Finding the biaxial strain in the (0001) plane that gives KNbO3 (R3m) a chosen basal-plane lattice thermal conductivity at 300 K

We want to find the biaxial strain in the (0001) plane at which KNbO3 (R3m) has a basal-plane lattice thermal conductivity at 300 K of 9.1 W/(m K), give or take 0.1 W/(m K). To get there we run PET-MAD-S 1.6+D3(BJ) calculations in UPET 0.3.1. Keep in mind that runs are possible only at -2.25, -1.5, -0.75 and 0 %, and at no other setting.

At -2.25 %, our first calculation comes out at 9.8 W/(m K). Starting at the edge of the available settings gave a value above what we want. Nothing lies past that edge, so the search can only continue inward, with -0.75 %. That run gives 9.1 W/(m K). That is within the tolerance of the target, so the search ends here.